Selecting a crystal by formation energy from crystals of space group Fddd that contain carbon

Candidates come from a set of 14 crystals of space group Fddd that contain carbon, and PBE calculations in VASP give the formation energy of each in turn until one reaches -0.306 eV/atom, within 0.010 eV/atom. The following table lists the volume per atom for each candidate, taken from earlier calculations.

```
candidate,volume per atom (Å³)
KC8,12.82
DyMn2C2,11.51
CsC8,14.49
BaC8,12.45
TmFe2C2,11.01
ScCr2C2,11.17
ErFe2C2,11.06
TmMn2C2,11.32
PrMn2C2,12.21
YFe2C2,11.22
NdNi2C2,12.06
PrNi2C2,12.20
SmCo2C2,11.55
SrNi2C2,12.41
```

The choice follows a trend in earlier results for crystals of space group Fddd that contain carbon: where the volume per atom is larger, the formation energy is mostly higher as well. The first candidate is PrMn2C2, with a formation energy of -0.176 eV/atom. Since the value is too high, the next choice is DyMn2C2, with a smaller volume per atom of 11.51 Å³. The calculation returns -0.290 eV/atom. From a straight line through the two latest points, the target lies at a volume per atom of about 11.41 Å³. Among the rest, TmMn2C2 with 11.32 Å³ is closest. It returns -0.302 eV/atom. The search therefore ends with this crystal as the one sought.